Let's search 13 crystals of space group P4/nmm for one whose effective electron mass comes to 2.002 mₑ, within 0.020 mₑ, calculating one candidate at a time with PBEsol in VASP.

The table below lists the minimum direct gap of each candidate, known from earlier calculations.

```
candidate   minimum direct gap (eV)
LaCuTeO                        1.09
BaBrF                          4.69
BaLiTeF                        2.55
CaZnAsF                        1.07
LaTeF                          0.45
Li2TiSiO5                      3.67
BaSrZrHfO6                     3.36
SrCdBiF                        0.41
CsNaSe                         1.51
Cd3SiO5                        0.96
RbKO                           1.52
NaMgAs                         1.01
RbMgSb                         1.12
```

So for crystals of space group P4/nmm, earlier results say the minimum direct gap and the effective electron mass mostly rise together. A larger minimum direct gap tends to mean a larger effective electron mass, and we pick on that basis. The first candidate is RbKO, and it gives 0.404 mₑ. The result lies below the target. The next candidate therefore has a larger minimum direct gap, namely Li2TiSiO5 at 3.67 eV, and gives 1.996 mₑ. So the search is over, since this crystal is the one being looked for.